The question here is at which pressure the lattice parameter c of CaMg3H8 (Immm) reaches 6.3207 Å, to within 0.0200 Å. We answer it with PBE+D3(BJ) calculations in SIESTA 5.4.2. Only a fixed set of settings is available for the runs, namely 0, 1.5, 3, 4.5 and 6 GPa.

At 0 GPa, the starting point, the calculation yields 6.6334 Å.
The result so far is too high. Since pressure usually shortens the lattice parameters, the next setting should lie on the side that corrects this, so we ran 3 GPa, which gave 6.4645 Å.
A straight line through the last two runs reaches the target at about 5.6 GPa. The nearest available setting is 6 GPa, which gives 6.3260 Å.
That is close enough to the target of 6.3207 Å, and no further runs were needed. In total the search took three runs.